**Which pressure gives ScSb (rock salt) the wanted Fermi velocity**

We searched for the pressure that gave ScSb (rock salt) a Fermi velocity of 7.202 ×10⁵ m/s, within 0.020 ×10⁵ m/s. The calculations used PBEsol in Elk. The answer had to come from runs at 0, 1.5, 3 and 4.5 GPa. Those were the only settings allowed.

A first run at 0 GPa came out at 6.826 ×10⁵ m/s.

The first run had used the setting at one end of the range. Its result was too low. Only settings on one side were left. The next was 3 GPa. It gave 7.095 ×10⁵ m/s.

The linear estimate from the last two runs was about 4.2 GPa. The nearest setting we could use was 4.5 GPa. There the value was 7.215 ×10⁵ m/s.

The result was close enough to the target of 7.202 ×10⁵ m/s. The search ended after three runs.

All runs described above are collected here, in the order in which they were done.

| pressure (GPa) | mean Fermi velocity (×10⁵ m/s) |
|---|---|
| 0 | 6.826 |
| 3 | 7.095 |
| 4.5 | 7.215 |